The aim is to set the biaxial strain in the (0001) plane so that Y2CdP2Br2 (R3m) reaches a mean nearest-neighbour distance of 2.6575 Å, to within 0.0020 Å. Calculations with r2SCAN in VASP are used for this. The available settings are -1.5, -0.75, 0, +0.75 and +1.5 %. No others can be run.

To begin, we take +0.75 %. This yields 2.6786 Å.

The current value is too high. It is known that stretching a crystal usually moves its atoms apart. This points towards −0.75 %, which gives 2.6576 Å.

That lies within the tolerance. The search is complete after two runs.